# Matching a set bulk modulus within crystals of space group Amm2 that contain platinum

Among 16 crystals of space group Amm2 that contain platinum, a bulk modulus of 156.3 GPa (tolerance 2.0 GPa) is sought. Each candidate is calculated in turn with PET-OMat-S using UPET 0.3.1.

The mean nearest-neighbour distance of each candidate is known from previous calculations:

| candidate | mean nearest-neighbour distance (Å) |
|---|---|
| Co2Pt4Ge3 | 2.4354 |
| Fe4Co2NiPt | 2.4800 |
| Fe5Co3NiPt | 2.5003 |
| Co4Ni3PtB4 | 2.0959 |
| Pd2Pt4Ge3 | 2.5279 |
| Fe2CoNi8Pt | 2.4705 |
| La2AuPt | 3.0779 |
| Ti3Co2PtSi2Ge | 2.4179 |
| Pd4Pt2Si3 | 2.4562 |
| Mn2Fe5Pt | 2.4608 |
| Fe3Ni5Pt4 | 2.5479 |
| Al5CoPt3Ru | 2.5858 |
| Zr2NiPt | 2.7254 |
| Fe6CoPt | 2.4880 |
| PdPtSi | 2.4547 |
| Mn2Fe2Ni3Pt | 2.5316 |

For crystals of space group Amm2 that contain platinum, previous results link a larger mean nearest-neighbour distance to a lower bulk modulus in most cases, which informs the next choice. For Fe3Ni5Pt4, the first candidate, the bulk modulus comes out as 148.6 GPa. The value is below the target, so Fe5Co3NiPt comes next. Its mean nearest-neighbour distance, 2.5003 Å, is smaller, and its result is 155.4 GPa. This is the crystal that was looked for, after two runs.